I went looking among 11 crystals of three elements for one with a minimum direct gap of 2.84 eV (tolerance 0.10 eV), running the unnamed code with r2SCAN on one candidate after another. Earlier calculations give the mean nearest-neighbour distance for each candidate, as follows:

| candidate | mean nearest-neighbour distance (Å) |
|---|---|
| ScAlN2 (Pna2_1) | 1.9332 |
| CsMgBi (P4/nmm) | 3.3061 |
| FeRuTe4 (P2/m) | 2.5808 |
| ZrHfO4 (P2/c) | 2.0619 |
| Cd2SeS (P4/nmm) | 2.7149 |
| SbAsO4 (Pnna) | 1.8811 |
| In5BP6 (Cm) | 2.3103 |
| Sn3CO8 (C2) | 1.7609 |
| Zn7CdS8 (P3m1) | 2.3416 |
| ScAlO3 (Cm) | 1.8860 |
| MgSiO3 (Pnma) | 1.8343 |

I chose with one rule in mind: for crystals of three elements, earlier results show the mean nearest-neighbour distance and the minimum direct gap mostly move in opposite directions, so a larger mean nearest-neighbour distance points to a smaller minimum direct gap.

I began with In5BP6 and found a minimum direct gap of 0.91 eV.

Too low. Next I took SbAsO4, whose mean nearest-neighbour distance is smaller (1.8811 Å), and got 2.86 eV.

So this one fits, and I did not need to look further.